A search over the strain along [0001] under uniaxial stress for a chosen volume per atom of In2SeS (R3m)

We determine, through calculations with PBE+D3(BJ) in GPAW 26.7.0, the strain along [0001] under uniaxial stress at which the volume per atom of In2SeS (R3m) equals 27.51 Å³ within 0.03 Å³. Only the settings -1.5, -0.75, 0, +0.75 and +1.5 % were available for the calculations, and any answer must be drawn from them.

At +1.5 %, the initial run gives 27.79 Å³.

The value so far was too high. Because stretching a crystal usually gives it more volume, the next run used 0 %, which gave 27.50 Å³. The result falls within the tolerance, which ends the search after two runs.